### CuAuSnBi (P3m1): finding the right biaxial strain in the (11-20) plane for a target mean nearest-neighbour distance

Take CuAuSnBi (P3m1). Which biaxial strain in the (11-20) plane gives it a mean nearest-neighbour distance of 2.7359 Å, to within 0.0030 Å? We'll find out by running PBE in CP2K. We can't pick any setting we like. We can run at -2, -1, 0, +1 and +2 %, and only there.

At -2 %, the result is 2.7191 Å. That's our starting point. Right now we are too low. Here is the physics: stretching a crystal usually moves its atoms apart. That points to 0 %. The result is 2.7506 Å.

The straight line through the last two results reaches the target near -0.9 %. So next is -1 %, the closest we have. That gives 2.7351 Å. That is within the tolerance. We stop here.